Using PET-OMAD-S in UPET, I searched for the strain along [001] under uniaxial stress at which ZrHfO4 (P-4m2) has a maximum zone-centre phonon frequency without LO shift of 640.51 cm⁻¹, to within 0.90 cm⁻¹. The available runs cover -1.5, -1, -0.5 and 0 % and nothing in between.

At 0 % the result is 638.51 cm⁻¹. My first run used a setting at one end of the available range, and the value came out too low. That left only the settings on one side. I ran -0.5 % next, and it gave 642.93 cm⁻¹. No available setting hits the target of 640.51 cm⁻¹ within the tolerance. It lies between the results of -0.5 % and 0 %, which are next to each other. Of these two, 0 % comes closest, giving 638.51 cm⁻¹. By a straight line between them, the target would be reached at about -0.23 %.